This entry searches 15 films with (11-20) faces for one with a surface energy of 2.4 J/m², within 0.1 J/m². Each candidate is calculated in turn with PET-MAD-S 1.6 in UPET 0.3.1.

From earlier calculations, the candidates have the following values of mean nearest-neighbour distance.

| candidate | crystal structure | film | mean nearest-neighbour distance (Å) |
|---|---|---|---|
| AlInSbN(11-20) | R3m | 3.8 Å | 2.0664 |
| Cd3Hg2Se2S3(11-20) | R3m | 4.3 Å | 2.4932 |
| NbVN2(11-20) | P-6m2 | 8.6 Å | 2.0392 |
| Mg2Sb3(11-20) | P-3m1 | 9.6 Å | 2.8238 |
| Cr2CO(11-20) | P-6m2 | 6.8 Å | 1.9381 |
| Ga2In2As3P(11-20) | R3m | 8.2 Å | 2.4600 |
| AlInAs2(11-20) | R3m | 6.3 Å | 2.4851 |
| Ga2AsP(11-20) | R3m | 5.9 Å | 2.3641 |
| Be2CdHgS4(11-20) | P3m1 | 7.5 Å | 2.2121 |
| CdHg2Te2S(11-20) | P3m1 | 6.8 Å | 2.6607 |
| Ga3SbP2(11-20) | P3m1 | 6.0 Å | 2.3904 |
| Bi(11-20) | R-3m | 6.9 Å | 2.9567 |
| TaVC2(11-20) | R-3m | 9.2 Å | 2.0533 |
| InCuSe2(11-20) | R3m | 8.3 Å | 2.4418 |
| AlGaPN(11-20) | P3m1 | 5.2 Å | 1.9774 |

Earlier results for films with (11-20) faces show that those with a larger mean nearest-neighbour distance mostly have a lower surface energy, which helps guide the choice.

The first candidate is Cd3Hg2Se2S3(11-20), and its surface energy comes out as 0.3 J/m².

Too low. Moving to a smaller mean nearest-neighbour distance, the next choice is Cr2CO(11-20) (1.9381 Å), which yields 2.4 J/m².

This crystal is within the tolerance, and the search is complete.